**Search among crystals that contain arsenic for a target formation energy**

The formation energy of 11 crystals that contain arsenic is calculated one candidate at a time, with PBEsol in VASP 6.6.1, until one reaches -2.67 eV/atom within 0.10 eV/atom. Known mean atomic mass of the candidates:

\begin{tabular}{lrr}
\hline
candidate & structure & mean atomic mass (u) \\
\hline
In5AsP4 & Cm & 77.3 \\
Ga4In2AsP5 & Cm & 61.5 \\
CaPb2BiAs & P3m1 & 147.7 \\
Cu4SnAs & P4mm & 74.6 \\
HgBiAs & R3m & 161.5 \\
Mg4As2S & P4/mmm & 39.9 \\
AlGaAsP3 & P3m1 & 44.1 \\
K2LiAs & P6\_3/mmc & 40.0 \\
YAsO4 & I4\_1/amd & 38.0 \\
Ca3Hg3AsP2 & P-6 & 95.4 \\
Ca2ScAsO6 & I4/m & 29.6 \\
\hline
\end{tabular}

Among crystals that contain arsenic, those with a higher mean atomic mass have mostly had a higher formation energy in earlier results, and the search uses this. Mg4As2S is calculated first and gives -0.56 eV/atom. This is too high, so the next candidate has a lower mean atomic mass: Ca2ScAsO6, with 29.6 u. It gives -2.74 eV/atom. The result is within the tolerance. This crystal is the one sought, found after two runs.